# Search over biaxial strain in the (0001) plane for a target band gap of MoTeSe (P-6m2)

For MoTeSe (P-6m2), the biaxial strain in the (0001) plane is sought at which the band gap equals 0.381 eV to within 0.020 eV. The runs were made in VASP with PBE+D3(BJ). The runs are limited to -2.25, -1.5, -0.75 and 0 %, and no other settings can be calculated.

A first run was made at 0 %, giving 0.589 eV. The first run used an extreme setting and gave too high a value. The search can therefore proceed in one direction only, and -0.75 % is selected next. The result is 0.483 eV. A linear estimate from the last two runs places the target near -1.47 %. The closest available setting is -1.5 %, where 0.382 eV was obtained. The tolerance is met, so the search is ended here.